I look among 13 crystals of space group F-43m for one with an effective electron mass of 1.1 mₑ, to within 0.1 mₑ. Each candidate is calculated in turn with PBEsol in VASP 6.6.1.

The minimum direct gap of every candidate is known from earlier calculations. I list them here.

```json
[
  {"candidate": "InAlSb2", "minimum direct gap (eV)": 0.467},
  {"candidate": "ZnCdRh4O8", "minimum direct gap (eV)": 0.703},
  {"candidate": "NaSrHfNbO6", "minimum direct gap (eV)": 2.486},
  {"candidate": "SiGeO4", "minimum direct gap (eV)": 4.277},
  {"candidate": "MgZrTlIr", "minimum direct gap (eV)": 1.066},
  {"candidate": "BaTaSbO6", "minimum direct gap (eV)": 2.585},
  {"candidate": "CsLiMoS4", "minimum direct gap (eV)": 1.745},
  {"candidate": "MgSc4CdO8", "minimum direct gap (eV)": 3.533},
  {"candidate": "Li5AsO", "minimum direct gap (eV)": 0.478},
  {"candidate": "LiLu4AlSe8", "minimum direct gap (eV)": 0.597},
  {"candidate": "HgSO4", "minimum direct gap (eV)": 1.945},
  {"candidate": "TiCO4", "minimum direct gap (eV)": 3.820},
  {"candidate": "CsRbNaYCl6", "minimum direct gap (eV)": 5.056}
]
```

In earlier results for crystals of space group F-43m, minimum direct gaps and effective electron masses mostly rise together, a larger minimum direct gap with a larger effective electron mass. That guides which candidate I try.

The first crystal I calculate is TiCO4, with an effective electron mass of 2.5 mₑ. Since the value is too high, I pick CsLiMoS4, whose minimum direct gap is smaller at 1.745 eV. Result: 3.1 mₑ. For CsLiMoS4 the value went the wrong way despite its minimum direct gap, so the rule of thumb does not hold every time. The search continues. Since the value is too high, I pick Li5AsO, whose minimum direct gap is smaller at 0.478 eV. Result: 0.1 mₑ. The linear estimate from the last two results is a minimum direct gap of roughly 0.900 eV. The closest remaining candidate is MgZrTlIr, at 1.066 eV. Result: 1.1 mₑ. This is the crystal I was looking for, and the search ends after four runs.